Which of 13 crystals that contain molybdenum has a transverse speed of sound of 2.85 km/s, within 0.06 km/s? The transverse speed of sound is calculated for one candidate at a time. The calculations use SevenNet-0 in SevenNet.

Earlier calculations give the volume per atom of each candidate. The table lists them.

```
candidate    structure  volume per atom (Å³)
Ta2Nb2WMoP6       Amm2                  15.4
ZrTaMo            Cmmm                  18.7
Nb2Mo3          I4/mmm                  16.8
ZrMo3N4          P-6m2                  10.7
FeCo2MoP2        P-62m                  11.6
TiMoC             P3m1                  12.8
CrMoN2            Pmm2                   9.4
CoCuMo2         P4/mmm                  13.1
HfMoN2            Pmm2                  10.9
TiMoCN             R3m                  10.0
WMoN2             Pmm2                  10.4
Ca2FeMoSi2       P-4m2                  20.6
Co4RuMo3            C2                  13.1
```

Among crystals that contain molybdenum, a larger volume per atom mostly goes with a lower transverse speed of sound. Earlier results show this. We use it to pick the next candidate.

The first calculation is for ZrMo3N4. It gives a transverse speed of sound of 2.51 km/s. Too low. The next candidate needs a smaller volume per atom. That is TiMoCN, at 10.0 Å³. Its result is 2.88 km/s. This is the crystal we were looking for.